The question is which of 9 crystals of two elements has a Debye temperature of 127.02 K, within 10.00 K. The Debye temperature is calculated with PET-OMat-S in UPET, one candidate at a time.

For all candidates, the mean atomic mass is known beforehand:

```
candidate         mean atomic mass (u)
MnF2 (P4_2/mnm)                     31
Ga4Fe (Im-3m)                       67
Si9Sn (Imm2)                        37
NbP (rock salt)                     62
VRu (Imma)                          76
FeCo (CsCl type)                    57
SiC (C2/m)                          20
Au7Mo (Fm-3m)                      184
Ta5W3 (Cmm2)                       182
```

To pick the next candidate, it helps that earlier results for crystals of two elements show the Debye temperature mostly falling as the mean atomic mass rises: a higher mean atomic mass tends to mean a lower Debye temperature.

The first candidate is Ga4Fe, and its Debye temperature comes out as 339.67 K. To bring the value down, VRu is next, as its mean atomic mass is higher (76 u). The result is 458.41 K. That moved away from the target for VRu, so the rule based on mean atomic mass clearly has limits. With the last result too high, Ta5W3 follows (mean atomic mass 182 u, which is higher), and it gives 240.77 K. Since the result is above the target, I picked Au7Mo, with a higher mean atomic mass of 184 u, and got 121.88 K. This crystal matches 127.02 K within tolerance, which ends the search.